# Tuning the effective electron mass of GeSnS3 (P2_1/c) by share of S replaced by Te

The question is which share of S replaced by Te brings the effective electron mass of GeSnS3 (P2_1/c) to 0.29 mₑ, within 0.01 mₑ. It is answered with GLLB-SC in GPAW 26.7.0. Before these calculations, all structures had been relaxed with rVV10. The data set covers 16.7, 50, 75 and 100 % and no other settings.

The search begins at 16.7 %, with a result of 0.96 mₑ. The first run used a setting at one end of the range. Its result was too high. Only settings on one side are left. The next run uses 50 % and gives 0.45 mₑ. This is closer, but not close enough. We go further, to 75 %. The result is 0.32 mₑ. The last step helped, but not enough. Next is 100 %. It gives 0.29 mₑ. This matches the target of 0.29 mₑ within the tolerance. The search stops after four runs.

Below is the full list of runs, in the order they were made.

\begin{tabular}{lr}
\hline
share replaced (\%) & electron mass (mₑ) \\
\hline
16.7 & 0.96 \\
50 & 0.45 \\
75 & 0.32 \\
100 & 0.29 \\
\hline
\end{tabular}